We seek the biaxial strain in the (001) plane for which the calculated band gap of ZnGeN2 (Pna2_1) equals 1.700 eV within 0.009 eV. All runs use PBE in VASP. The setting can take only the values -2.4, -1.2, 0, +1.2 and +2.4 %, and each run uses one of these.

The search starts at 0 %. The result there is 1.677 eV.

This is too low. One run does not show which direction to take, so a second run is made at +1.2 %, giving 1.617 eV.

The value moved away from the target, so the direction is reversed. At −2.4 % the result is 1.740 eV.

A straight line through the last two points puts the target near −1.2 %. We run at −1.2 %, the nearest available setting, and obtain 1.720 eV.

Neither −1.2 % nor 0 % gives a result within the tolerance, although these neighbouring settings bracket the target of 1.700 eV. Of the two, −1.2 % is closer, with 1.720 eV. Interpolating linearly between them gives about −0.6 % for the target.

In order of execution, the runs described above are as follows.

```
strain (%)  band gap (eV)
0                   1.677
1.2                 1.617
−2.4                1.740
−1.2                1.720
```